The question in this section is which of 13 crystals of space group I4/mmm has a density of 2.14 g/cm³, to within 0.50 g/cm³. The density was calculated one candidate at a time with PBE in VASP 6.6.1. The mean atomic mass of each candidate is already known and is listed in the table below.

```
candidate  mean atomic mass (u)
SiS3                      31.07
ZrTa2C2                   95.43
Zr2Pb2O3                  92.12
Al2SiCl2                  30.59
Zn2CdSe3                  80.01
Ta3P4                     95.25
Sc2SnSe5                  75.43
PtRu2                    132.41
AlH4                       6.20
K2Br                      52.70
Sn2As2Te                 102.97
TlRe3                    190.75
ZrB3                      30.91
```

In earlier results for crystals of space group I4/mmm, the mean atomic mass and the density mostly rise together, with a higher mean atomic mass going with a higher density, and this guided the choice. The first candidate is Ta3P4, and its density comes out as 10.46 g/cm³. Since the result is too high, I moved to Al2SiCl2, whose mean atomic mass is lower at 30.59 u, and this gives 2.55 g/cm³. As this falls within the tolerance, this crystal is the one sought, and no further crystals were examined.